### Pressure as a means of setting the lattice parameter c of Mg2Cd4Se3S3 (P3m1)

At what pressure does the lattice parameter c of Mg2Cd4Se3S3 (P3m1) reach 19.826 Å, within 0.040 Å? We answer this with r2SCAN calculations in VASP. Runs are limited to 0, 2, 4, 6 and 8 GPa, and no intermediate settings are available.

The initial calculation at 2 GPa yields 20.328 Å. Physically, pressure usually shortens the lattice parameters. As the value so far is too high, the next run was made with 4 GPa, which yields 20.137 Å.

Drawing a straight line through the two most recent points gives about 7.3 GPa for the target. The closest setting we can use is 8 GPa, and it yields 19.820 Å. The result is within the tolerance of the target value, so no further runs are needed.

The following table collects all of these runs in the sequence in which they were performed.

| pressure (GPa) | c (Å) |
|---|---|
| 2 | 20.328 |
| 4 | 20.137 |
| 8 | 19.820 |